At what share of Al replaced by Ga does the Young's modulus of LiAlO2 (R-3m) come to 196.2 GPa, within 3.0 GPa? To find out, calculations were run with PBE in the unnamed code. Calculations are available only at the settings 0, 33.3, 66.7 and 100 %.

At 33.3 %, the first calculation yields 216.4 GPa.

A second point is needed, as the value is too high but one run cannot show which way to go. At 66.7 %, the result is 196.6 GPa.

The result falls within the tolerance, which ends the search after two runs.